**Adjusting shear strain between [1-100] and [11-20] to reach a chosen mean nearest-neighbour distance in ZrHfC2 (R-3m)**

The question addressed is which shear strain between [1-100] and [11-20] gives ZrHfC2 (R-3m) a mean nearest-neighbour distance of 2.319 Å to within 0.001 Å. The answer comes from a series of PBE calculations in CP2K. Runs are possible only at the following settings: 0, +1.12, +2.25 and +3.38 %.

The first run, at 0 %, gives 2.333 Å. With the starting setting at the edge of what is available and its result above the target, the search can only proceed in one direction. It moves to +1.12 %, where the calculation returns 2.326 Å. A straight line through the last two runs reaches the target at about +2.2 %. The nearest available setting is +2.25 %, which gives 2.318 Å. The result is within the tolerance, so the workflow accepts it and stops the search.